**Adjusting share of Zn replaced by Mg to reach a set volume per atom for Zn5CdTe6 (Cm)**

Calculations with SevenNet-l3i5+D3(BJ) in SevenNet are used to find the share of Zn replaced by Mg at which the volume per atom of Zn5CdTe6 (Cm) equals 31.2 Å³ to within 0.3 Å³. The search is confined to 0, 20, 60, 80 and 100 %, since runs are possible at these settings only.

A first run at 20 % gives a value of 30.2 Å³. This is too low, and the direction is not yet known. A second run at 80 % gives 32.6 Å³.

A straight line through the last two runs reaches the target at about 45 %. The nearest available setting, 60 %, gives 31.8 Å³. Neither 20 % nor 60 % gives a result within tolerance, although the target of 31.2 Å³ lies between them and no setting exists in between. The better of the two is 60 %, at 31.8 Å³. A linear estimate places the target at approximately 45 %.